**Share of Cl replaced by Br and the refractive index of LiH2ClO (Cmcm)**

At which share of Cl replaced by Br does the refractive index of LiH2ClO (Cmcm) reach 1.747, within 0.004? PBEsol calculations in VASP answer this. The answer is limited to the computed settings, which are 0, 25, 50, 75 and 100 %.

First run: 75 %, giving 1.728. Too low so far. A second run at 25 % fixes the direction and gives 1.684. By linear estimate from the last two runs, the target lies near 97 %. The run at 100 %, the closest setting available, gives 1.749. With this run the target of 1.747 is reached within the tolerance, after three runs in all.